**Searching crystals that contain calcium for a crystal with the wanted formation energy**

I search 10 crystals that contain calcium for a formation energy of −0.41 eV/atom, within 0.07 eV/atom. Each candidate gets its own PBEsol calculation in VASP.

From earlier calculations, the candidates have the following values of volume per atom.

| candidate | structure | volume per atom (Å³) |
|---|---|---|
| CaHF | P4/nmm | 13.2 |
| CaGaInTe4 | I-4 | 32.0 |
| Ca3Au8 | Im-3m | 21.6 |
| SrCaInPd2 | Cc | 23.7 |
| CaLiGeHO4 | P2_1 | 11.3 |
| Ca8Bi4SO | Cmmm | 28.2 |
| Ca2FeSnO6 | P4/mmm | 11.8 |
| SrCa2AsN | P4/mmm | 22.6 |
| Ca2MgSb2H4O10 | P-1 | 11.4 |
| CaIn2 | cubic Laves | 26.3 |

Among crystals that contain calcium, a larger volume per atom mostly goes with a higher formation energy, according to earlier results. That guides which candidate I try. For SrCaInPd2, the first candidate, the formation energy comes out at −0.67 eV/atom. Since the result lies below the target, I pick CaIn2, whose volume per atom is larger at 26.3 Å³. It gives −0.41 eV/atom. It falls within the tolerance, so this crystal is the one, found after two runs.